Electronic permittivity of ScGa2InO6 (P3m1) versus pressure: search for a target value

The electronic permittivity of ScGa2InO6 (P3m1) should reach 4.609, within 0.007. The pressure needed for this is found by PBEsol calculations in VASP. Runs can be made at 0, 2, 4 and 6 GPa and at no other settings.

We start at 4 GPa and obtain 4.589. Too low, and the direction is not yet known. A probe at 2 GPa gives 4.622. With the target of 4.609 falling between the results for the neighbouring settings 2 GPa and 4 GPa, and neither within tolerance, the search ends without a match. The best available setting is 2 GPa, giving 4.622. The target would be reached at about 2.8 GPa on a straight line between the two.